The goal is to find the thickness of a film with (11-20) faces at which the work function of ScCu2IN2 (P-6m2) comes to 4.58 eV, give or take 0.01 eV. The tool for this is r2SCAN, run in VASP. The calculations could be run only at 4.8, 6.5, 8.1 and 9.7 Å.

The first run, at 9.7 Å, gives 4.55 eV. The first result, from an end of the range, was too low. All remaining settings lie on one side of it. The next choice is 6.5 Å. That run returns 4.67 eV. The target is caught between 6.5 Å and 9.7 Å. So we run at 8.1 Å, inside that range. It yields 4.58 eV. That is within the tolerance, so the search ends here.